For SnO (Pmn2_1), we vary the biaxial strain in the (001) plane and calculate the minimum direct gap with DD-r2SCANH in VASP 6.6.1 until it meets 2.92 eV, within 0.03 eV. A relaxation with r2SCAN+rVV10 precedes these calculations and supplies the crystal structures. Our setup supports runs at -2, -1, 0, +1 and +2 % only.

At 0 %, the first calculation yields 3.21 eV. This is too high, and one run does not show which way to move, so the second run goes to +1 %. It gives 3.35 eV. From a linear estimate on the last two points, the target lies at about -2.1 %. The run at the nearest setting, -2 %, gives 2.94 eV. This lies within the tolerance of the target, so the search ends here.